Which of the crystals of three elements has the target band gap?

The aim is to find, among 11 crystals of three elements, one whose band gap is 6.8 eV to within 0.1 eV. Each candidate is calculated in turn with HSE06, using VASP 6.6.1. Before these calculations, all structures were relaxed with PBEsol. Below is the mean atomic mass for all candidates, known before the search starts.

\begin{tabular}{lr}
\hline
candidate & mean atomic mass (u) \\
\hline
KYTe2 (R-3m) & 96 \\
WTeO6 (P4/mbm) & 51 \\
LiAlS2 (R3m) & 25 \\
ScPO4 (I4\_1/amd) & 23 \\
MgCdTe2 (R3m) & 98 \\
AlIn5N6 (P-4m2) & 57 \\
VPbSe3 (cubic perovskite) & 99 \\
Al2CS (P3m1) & 25 \\
AlIn2As3 (C222) & 80 \\
KTaO3 (cubic perovskite) & 54 \\
Sc5GaN6 (P4/mmm) & 32 \\
\hline
\end{tabular}

Past results for crystals of three elements point the way: a higher mean atomic mass has mostly come with a smaller band gap, and the choice follows from that.

The first candidate is VPbSe3, and its band gap comes out as 0.0 eV. Below the target. ScPO4 has a lower mean atomic mass, 23 u, and gives 6.8 eV. With that, the crystal we were after is found, after two runs.